At which biaxial strain in the (0001) plane does the volume per atom of Hg2AsF (P-6m2) come to 25.02 Å³, within 0.06 Å³? I answered this with calculations using PBE in GPAW. Only -1.5, -0.75, 0, +0.75 and +1.5 % can be used as settings.

A first run at +0.75 % results in 24.91 Å³. At this point the result was too low. It is known that stretching a crystal usually gives it more volume, so the next run used +1.5 % and gave 25.20 Å³. Between the neighbouring settings +0.75 % and +1.5 % the result crosses the target of 25.02 Å³, but neither run falls within the tolerance. Of the two, +0.75 % is closer, at 24.91 Å³. Interpolating linearly, I estimate that the target would be reached at about +1.03 %.